**Finding the pressure that gives Mg2TiGeO6 (R3) a chosen band gap**

The question here is at which pressure the band gap of Mg2TiGeO6 (R3) reaches 4.065 eV, within 0.020 eV. I answered it with r2SCAN calculations in VASP. Results can be computed for 0, 5, 10, 15 and 20 GPa, but not for any other setting.

A first run is made at 0 GPa. It gives 3.744 eV.

The first result, taken at the outermost setting, was under the target. The search can only move one way from there, so 10 GPa followed, giving 3.911 eV.

I drew a straight line through the last two results. It meets the target at about 19.2 GPa. The nearest setting is 20 GPa, which gives 4.056 eV.

This result is within the tolerance of the target. The search ends here.